Searching crystals that contain caesium for a target volume per atom

Which of 14 crystals that contain caesium has a volume per atom of 28.25 Å³, within 1.00 Å³? The volume per atom is calculated with PET-OMAD-S in UPET for one candidate at a time. The following table gives the known mean atomic mass of every candidate.

```
candidate    structure  mean atomic mass (u)
CsGeCl3            R3m                  62.4
Cs2YAgCl6        Fm-3m                  67.5
CsKSiF6          F-43m                  34.9
Cs2InAgBr6       Fm-3m                  96.8
CsPbI2Cl        P4/mmm                 125.9
Cs5NaSe3         P-62m                 102.7
CsLaAsCl           R3m                  95.5
CsNb2TlO7       P4/mmm                  57.7
Cs3AuSe       P6_3/mmc                 134.9
Cs2Cd2Br5Cl     I4/mmm                  92.6
Cs2TeBr3Cl3       Fmm2                  82.2
Cs2O            rutile                  93.9
CsBSe3          P2_1/c                  76.1
Cs2SnPbCl6      P4/mmm                  80.4
```

The choice of candidates rests on earlier results for crystals that contain caesium: in these, a higher mean atomic mass usually comes with a larger volume per atom. For CsPbI2Cl, the first candidate, the calculated volume per atom is 43.98 Å³. The value exceeds the target, so the search moves to a lower mean atomic mass, taking Cs2TeBr3Cl3 (82.2 u). Its result is 33.87 Å³. A straight line through the last two results puts the target at a mean atomic mass of about 57.9 u. Among the crystals left, CsNb2TlO7 comes nearest, with 57.7 u, and it gives 15.45 Å³. The last two results, joined by a straight line, point to a mean atomic mass of about 74.7 u. The next candidate is CsBSe3, whose mean atomic mass of 76.1 u comes closest, and it gives 28.21 Å³. The value matches 28.25 Å³ within the tolerance, so this is the crystal sought.